### Choice of pressure for a target Fermi velocity in La2CoNi (R3m)

We look for the pressure at which La2CoNi (R3m) has a Fermi velocity of 2.036 ×10⁵ m/s, within 0.010 ×10⁵ m/s. The runs use TPSS in Quantum ESPRESSO. Before these calculations, the structures were relaxed with PBE. Admissible settings: 0, 2, 4 and 6 GPa. No intermediate values can be computed.

At 0 GPa, the first run yields 2.138 ×10⁵ m/s. The first run used a setting at one end of the range, and its value was too high. Only settings on one side remain, so the next run uses 2 GPa. It gives 2.090 ×10⁵ m/s. The linear estimate from the last two runs is about 4.2 GPa. The next run is at the nearest setting, 4 GPa, and gives 2.031 ×10⁵ m/s. With 2.031 ×10⁵ m/s at 4 GPa, the condition is fulfilled after three runs.